**Tuning the mean nearest-neighbour distance of Sr2ZrPbO6 (Fm-3m) by pressure**

At what pressure does Sr2ZrPbO6 (Fm-3m) have a mean nearest-neighbour distance of 2.2728 Å, to within 0.0020 Å? I find out with calculations in SevenNet, using SevenNet-0. The available settings are limited to 0, 2.5, 5 and 7.5 GPa. No other settings can be run.

I start at 2.5 GPa and obtain 2.2611 Å.
Because pressure usually brings the atoms closer together, a value that is too low tells me which side to search. I choose 0 GPa and obtain 2.2740 Å.
This meets the target of 2.2728 Å within the tolerance, so no further run is needed.
By interpolating between the runs I estimate that exactly 2.2728 Å is reached at about 0.23 GPa.